At which strain along [1-100] under uniaxial stress does the volume per atom of CdHg3S4 (R3m) come to 25.06 Å³, within 0.01 Å³? Calculations with Stillinger-Weber in LAMMPS give the answer. Calculations are available only at the following settings: 0, +0.8, +1.6 and +2.4 %.

Starting at +0.8 %, we obtain 25.14 Å³. Given that the value is too high and that stretching a crystal usually gives it more volume, the appropriate next setting is 0 %. It yields 25.06 Å³. This is within the tolerance, so the search stops here.